Calculations with LDA in Quantum ESPRESSO 7.5 are used to determine the number of layers at which the minimum direct gap of MoSe2 (P6_3/mmc) comes to 1.56 eV, within a tolerance of 0.01 eV. Before these calculations, the crystal structures had been relaxed with a different method, namely PBE+D3(BJ). For this question we are restricted to runs at 1, 2, 3 and 5 layers.

We begin at 3 layers, where the calculation yields 1.50 eV.
So far the value is below the target. To learn which way to go, we make a second run at 2 layers, and it returns 1.52 eV.
Moving further in the same direction, to 1 layer, follows from the last step having come up short. The result there is 1.56 eV.
This lies within the tolerance of the target, so the search ends here.

For reference, every run discussed so far is collected in the following table, in the order in which it was carried out.

| layers | minimum direct gap (eV) |
|---|---|
| 3 | 1.50 |
| 2 | 1.52 |
| 1 | 1.56 |